For AlAuTeSe (Pmm2), we seek the pressure at which the lattice parameter b equals 4.072 Å within 0.006 Å, using PBE+D3(BJ) calculations in VASP 6.6.1. For reference, the available settings are 0, 2, 4, 6 and 8 GPa, and no others.

At 0 GPa, the first calculation yields 4.109 Å. So far the result is too high, and pressure usually shortens the lattice parameters. The search therefore continues with 2 GPa, and the value becomes 4.069 Å. With this, the target of 4.072 Å is reached within the tolerance, and no further runs are needed. Between the runs made, 4.072 Å is reached at about 1.85 GPa, according to an interpolation.